For Fe4Ge7Sn (Amm2), the biaxial strain in the (100) plane is varied until the volume per atom comes to 14.8 Å³ within 0.1 Å³. Runs use GPAW with PBEsol. Only the settings -2, -1, 0, +1 and +2 % are available for runs.

Run 1 at -1 %: 14.1 Å³. The current value is too low. Since stretching a crystal usually gives it more volume, the next run uses 0 %, which gives 14.3 Å³. A straight line through the last two runs reaches the target at about +2.5 %. The nearest available setting, +2 %, gives 14.8 Å³. This meets the target 14.8 Å³ within the tolerance. The search ends here, after three runs.